We look for the strain along [0001] under uniaxial stress that brings the volume per atom of Ge6SnC (P3m1) to 21.574 Å³ within 0.020 Å³, calculating with r2SCAN in VASP 6.6.1. Within this protocol, a run can be made at each of 0, +1, +2 and +3 %, and at no setting outside this list.

The first run, at 0 %, gives 21.114 Å³. The present result is too low, and stretching a crystal usually gives it more volume. This points to +1 % as the next setting. There the value comes out at 21.268 Å³. From the last two results a linear estimate of +3.0 % follows. The nearest available setting to this is +3 %, which gives 21.587 Å³. That is within the tolerance, and no further run is needed.